**Picking out one of the films that contain oxygen with a given electron affinity**

The task is to find, among 10 films that contain oxygen, a crystal with an electron affinity of 2.97 eV, to within 0.20 eV, calculating one candidate at a time with HSE06 in the unnamed plane-wave code. Before any of this, the structures had been relaxed with a different method, LDA. Earlier calculations provide the band gap for all of the candidates, collected in this table:

\begin{tabular}{lrrr}
\hline
candidate & crystal structure & film & band gap (eV) \\
\hline
CdO(10-10) & wurtzite & 15.5 Å & 1.17 \\
CaMoO4(001) & I4\_1/a & 5.5 Å & 5.22 \\
LuTaO4(010) & Pc & 10.1 Å & 5.43 \\
ZrTi3O8(100) & Cmmm & 9.7 Å & 3.08 \\
La2YScO6(010) & Cm & 7.5 Å & 4.07 \\
ScInO3(11-20) & R-3 & 10.7 Å & 3.91 \\
LaYO3(001) & C2/m & 5.7 Å & 4.53 \\
Sr2HfSnO6(100) & I4/m & 11.3 Å & 4.44 \\
Ga2O3(001) & C2/m & 22.3 Å & 3.02 \\
TiO2(001) & rutile & 14.6 Å & 3.81 \\
\hline
\end{tabular}

We lean on earlier results for films that contain oxygen here, which show that those with a larger band gap mostly have a smaller electron affinity.

First up is ZrTi3O8(100), which gives 5.30 eV. The value lies above the target. A crystal with a larger band gap should help, so LuTaO4(010) (5.43 eV) is next, giving 3.00 eV. That matches the target of 2.97 eV, so this is the crystal the search was after.